### Which biaxial strain in its plane gives the wanted mean nearest-neighbour distance for NbSeI2 (single layer)

I want the biaxial strain in its plane at which the mean nearest-neighbour distance of NbSeI2 (single layer) reaches 2.5644 Å, within 0.0004 Å. I calculate it with PET-MAD-S 1.6 in UPET 0.3.1. My choice is limited to -2.4, -1.2, 0, +1.2 and +2.4 %.

At 0 % the result is 2.5683 Å.

I need to correct a value that is too high. Given that stretching a crystal usually moves its atoms apart, the setting to try is −1.2 %. It yields 2.5663 Å.

A straight line through the last two runs reaches the target at about −2.3 %. The nearest setting available is −2.4 %, which gives 2.5642 Å.

This is close enough to 2.5644 Å. The search ends after three runs.